## The biaxial strain in its plane that gives LiBr (single layer) a chosen ionisation energy

The target is an ionisation energy of 8.098 eV for LiBr (single layer), within 0.007 eV. The setting to vary is biaxial strain in its plane. Each run uses HSE06@PBE in GPAW. The geometries were not relaxed in this step. They had been relaxed with PBEsol before. The settings at which a calculation may be performed are restricted to 0, +0.8, +1.6 and +3.2 %.

The search begins at 0 %. There the value is 8.153 eV.
An end setting was tried first, and the value was too high. The remaining settings all lie on one side of it. Next comes +0.8 %, which gives 8.115 eV.
The direction was right. The step was too short. So +1.6 % is next, and it gives 8.080 eV.
Between +0.8 % and +1.6 % there is no other setting. The target, 8.098 eV, falls between their results. Neither is close enough. The best result is 8.115 eV, from +0.8 %. Interpolating linearly gives an estimate of about +1.19 %.